Out of 9 crystals of space group I-4, one with an effective electron mass of 0.08 mₑ is wanted, within 0.02 mₑ. The effective electron mass of each candidate is calculated separately, with PBEsol in GPAW.

Earlier calculations give the band gap of each candidate, as listed below.

| candidate | band gap (eV) |
|---|---|
| GaCdSbS4 | 0.76 |
| CaMgPb2P4 | 0.51 |
| ZnAg2SnS4 | 0.37 |
| SiGeS4 | 2.26 |
| LiAl2AgTe4 | 1.78 |
| TiSnS4 | 0.89 |
| Al2AsPO8 | 4.68 |
| Ga2HgTe4 | 0.77 |
| SiGeSn2O8 | 1.61 |

Since earlier results for crystals of space group I-4 mostly pair a larger band gap with a larger effective electron mass, the band gap of each candidate serves as a guide to its effective electron mass.

We start with GaCdSbS4, which gives 0.49 mₑ.

This is too high, so the next candidate has a smaller band gap: ZnAg2SnS4, whose band gap is 0.37 eV. It gives 0.08 mₑ.

This crystal meets the requirement, and the search ends here.